Status of the search among single layers for a wanted minimum direct gap

Among 10 single layers, I am looking for one with a minimum direct gap of 2.3 eV, within 0.1 eV. I calculate the minimum direct gap one candidate at a time with rVV10 in the unnamed plane-wave code. I start from earlier calculations, which give the mean nearest-neighbour distance for every candidate:

| candidate | mean nearest-neighbour distance (Å) |
|---|---|
| WMoTe4 | 2.76 |
| ZnMoO4 | 1.85 |
| GaInS2 | 2.47 |
| SiSbTe3 | 2.63 |
| ZrSeS | 2.62 |
| V2MoO8 | 1.73 |
| In2SeS | 2.63 |
| Bi4Se3S3 | 2.76 |
| SnPb3O4 | 2.29 |
| MoTe4Br | 2.82 |

For single layers, the minimum direct gap is mostly smaller where the mean nearest-neighbour distance is larger, according to earlier results. This guided my choice.

Starting with In2SeS, I get 1.5 eV for the minimum direct gap.

Since the result is too low, I moved to SnPb3O4, whose mean nearest-neighbour distance is smaller at 2.29 Å. The result is 2.3 eV.

I therefore ended the search here, since this is the crystal I set out to find.